The task is to find, among 13 crystals of space group I4/m, one with an elastic constant C12 of 128.42 GPa to within 8.00 GPa. I run PBEsol in VASP 6.6.1 for one candidate after another. I list below the known volume per atom of the candidates, as obtained in earlier calculations.

```
candidate,volume per atom (Å³)
Ni4Mo,11.2
Ni4Re,11.1
Ba2HfPbO6,14.8
Mg4Sc,22.6
In2TeS4,25.3
Ba2CaWO6,14.6
Sc4InN5,11.5
YIn4N5,12.9
Pt4Mo,14.9
ScAg4,17.2
Zr5Se4,21.5
Tl2TeS4,26.5
Sr2ScVO6,12.1
```

Earlier results for crystals of space group I4/m show that those with a larger volume per atom mostly have a smaller value of elastic constant C12. I use this to choose the next candidate.

The search begins with Sc4InN5. Its elastic constant C12 is 113.30 GPa.

That is too low, so I take a crystal with a smaller volume per atom next: Ni4Re, whose volume per atom is 11.1 Å³. It gives 194.19 GPa.

That is too high, so I take a crystal with a larger volume per atom next: Ni4Mo, whose volume per atom is 11.2 Å³. It gives 185.88 GPa.

I did not find a suitable crystal. Based on the results and the guiding rule, the target of 128.42 GPa calls for a volume per atom between 11.2 Å³ and 11.5 Å³, and the candidates not yet computed all lie outside that range. Over three runs, the closest result was for Sc4InN5, with 113.30 GPa.